For GdNi5 (P6/mmm), the transverse strain depends on strain along [11-20] under uniaxial stress. The aim is a value of 0.397 %, within 0.090 %. The calculations are done with MACE-MPA-0 in MACE. The settings at which a calculation may be performed are restricted to -3, -1.5, +1.5 and +3 %.

The first result is −0.432 %. It comes from the run at +1.5 %.

So far the result was too low. It is known that a crystal that is stretched in one direction usually shrinks across it. That pointed to −1.5 % as the next setting. The run gave 0.456 %. This is within the tolerance. The search ends here.